Target: a density of 7.80 g/cm³ ± 0.04 g/cm³ for PbS (rock salt). The setting varied is pressure, and each run is an SCAN calculation in GPAW. The available settings are limited to 0, 2, 4 and 8 GPa.

The search begins at 0 GPa, which yields 7.54 g/cm³. The current value is too low, and pressure raises the density. The search therefore continued with 2 GPa, which produced 7.78 g/cm³. The setting 2 GPa gives 7.78 g/cm³, which is close enough to 7.80 g/cm³. This concludes the search, after two runs.